The aim was to find which of 8 crystals with the rock-salt structure had a minimum direct gap of 2.884 eV, within 0.100 eV. The minimum direct gap was calculated for one candidate at a time with PBEsol in GPAW. The structures used here had first been relaxed with r2SCAN. The table below gives the known mean atomic mass of each candidate.

```
candidate  mean atomic mass (u)
AlN                          20
NaI                          75
MgTe                         76
LiCl                         21
MgO                          20
GaN                          42
AgCl                         72
NaBr                         51
```

In earlier results for crystals with the rock-salt structure, those with a higher mean atomic mass mostly had a smaller minimum direct gap, and this trend guided the search.

1. The first calculation, for MgO, gave a minimum direct gap of 4.697 eV.
2. This was too high, so a crystal with a higher mean atomic mass came next: NaBr, with a mean atomic mass of 51 u. It gave 4.035 eV.
3. The result was above the target, and the next candidate was chosen with a higher mean atomic mass. This was AgCl (72 u), which gave 2.847 eV.

This crystal satisfied the target within the tolerance, and no further candidates were checked.